A crystal with a substitution energy of 7.769 eV within 0.300 eV is sought among 13 lead-doped crystals. The calculations, performed one candidate at a time, employ MACE-MPA-0 in MACE. For each candidate, the distance to the site's neighbours has been determined in earlier calculations. These values are collected below.

```
candidate    crystal structure                      defect  mean distance to neighbours (Å)
ZrTiN2                  P4/mmm  Pb-doped, cell of 32 atoms                           2.4446
BiSeI                     Pnma  Pb-doped, cell of 24 atoms                           3.1370
GaAlN2                     R3m  Pb-doped, cell of 28 atoms                           2.1914
SiO2                    P3_221  Pb-doped, cell of 27 atoms                           2.0415
In3Sb2As                  P3m1  Pb-doped, cell of 24 atoms                           2.9083
LiTlPd2                 I4/mmm  Pb-doped, cell of 32 atoms                           2.8792
Al2In3Sb4As                 Cm  Pb-doped, cell of 30 atoms                           2.9223
Mg5Al3                    Amm2  Pb-doped, cell of 64 atoms                           3.1647
InTlTe2                 I4/mcm  Pb-doped, cell of 32 atoms                           3.6283
Au5Sn                      R32  Pb-doped, cell of 24 atoms                           3.0583
HfTi2CN2                I4/mmm  Pb-doped, cell of 30 atoms                           2.3780
Al4C3                     R-3m  Pb-doped, cell of 28 atoms                           2.1433
Ni2BiAs                  P-6m2  Pb-doped, cell of 32 atoms                           2.6737
```

Among lead-doped crystals, previous calculations indicate that a larger distance to the site's neighbours generally accompanies a lower substitution energy, and the selection is made accordingly. For the first candidate, Pb-doped LiTlPd2, the calculation yields -0.133 eV. With the result too low, Pb-doped Al4C3 is selected for its smaller distance to the site's neighbours (2.1433 Å). Its calculated value is 3.942 eV. This result is too low, so a crystal with a smaller distance to the site's neighbours is chosen next: Pb-doped SiO2, with a distance to the site's neighbours of 2.0415 Å. It gives 7.580 eV. This crystal is therefore the one sought, and the search ends after three runs.